Of 13 crystals that contain tungsten, the one whose formation energy equals -0.9346 eV/atom to within 0.0300 eV/atom is to be identified. Calculations are done singly, with PBE+D3(BJ) using GPAW. The candidates and their mean nearest-neighbour distance, as obtained in earlier calculations, are as follows.

| candidate | mean nearest-neighbour distance (Å) |
|---|---|
| W4As3Te2I3 (Pm) | 2.635 |
| VW2MoS8 (P-6m2) | 2.390 |
| WMo3Se2S6 (P-6m2) | 2.434 |
| W2TeS3 (P3m1) | 2.465 |
| W4Se7S (P3m1) | 2.514 |
| WMo3Se2S6 (P3m1) | 2.424 |
| Hf3WSe8 (Pmm2) | 2.628 |
| V2WMoO10 (P-4) | 1.726 |
| WMo3S8 (Imm2) | 2.401 |
| WSnSe2S2 (P-6m2) | 2.606 |
| VW3S8 (P-6m2) | 2.392 |
| TaWMo2Se8 (P-6m2) | 2.545 |
| HfTi2WS8 (P-6m2) | 2.454 |

Earlier results for crystals that contain tungsten show that those with a larger mean nearest-neighbour distance mostly have a higher formation energy. This trend guides the choice of candidates here.

Starting with W4As3Te2I3, the result was 0.1058 eV/atom. The value lies above the target. The next calculation was for VW2MoS8, which has a smaller mean nearest-neighbour distance (2.390 Å), and the result was -0.9862 eV/atom. The straight line through the two latest results met the target at a mean nearest-neighbour distance of about 2.402 Å, and WMo3S8, at 2.401 Å, was the nearest candidate left. It gave -1.0065 eV/atom. For WMo3S8, the result moved in the wrong direction. This shows that the mean nearest-neighbour distance is not all that matters. The search continues with the remaining candidates. As the value is too low, the search moved to a larger mean nearest-neighbour distance, choosing WMo3Se2S6 (P-6m2) (2.434 Å). The calculation gave -0.8960 eV/atom. Too high. Following the rule of thumb, WMo3Se2S6 (P3m1) was chosen next for its smaller mean nearest-neighbour distance of 2.424 Å, and it gave -0.9157 eV/atom. This identifies the crystal in question, and no further candidates were examined.